Using LDA in VASP, we calculate the effective electron mass of 8 crystals of space group Cc one by one until we find a value within 0.030 mₑ of 0.289 mₑ. The minimum direct gaps of the candidates, known from earlier calculations, are as follows:

| candidate | minimum direct gap (eV) |
|---|---|
| Ga2BP3 | 1.384 |
| Li2GeS3 | 2.536 |
| Li2TeO3 | 3.052 |
| HfSnO4 | 3.818 |
| MgZn2S3 | 2.491 |
| SiGeN2O | 3.961 |
| ZnCdSb3I | 0.971 |
| HfSiN2O | 3.634 |

We rely on a trend seen earlier for crystals of space group Cc: where the minimum direct gap is larger, the effective electron mass is mostly larger as well. This helps decide which candidate comes next.

1. We start with HfSnO4. It gives 0.957 mₑ.
2. Since the value is too high, the next choice is Ga2BP3, whose minimum direct gap of 1.384 eV is smaller. It yields 0.287 mₑ.

That result is within the tolerance, so this crystal is the one sought.